The task is to find the strain along [110] under uniaxial stress at which TiN (rock salt) has a volume per atom of 9.398 Å³, within 0.005 Å³. For this, calculations are made with PBEsol in SIESTA. Calculations can be run only at the following settings: -1, -0.5, 0, +0.5 and +1 %.

First, the calculation is run at +1 %, giving 9.425 Å³.
A value that is too high has been obtained. As stretching a crystal usually gives it more volume, the next run is made at 0 %. This run yields 9.378 Å³.
By a linear estimate through the last two points, about +0.43 % would be needed. The run is therefore made at +0.5 %, the nearest available setting, and gives 9.401 Å³.
The required accuracy has been reached, and the search is finished with three runs.

For reference, every run made so far is given below, in order.

\begin{tabular}{lr}
\hline
strain (\%) & volume per atom (Å³) \\
\hline
1 & 9.425 \\
0 & 9.378 \\
0.5 & 9.401 \\
\hline
\end{tabular}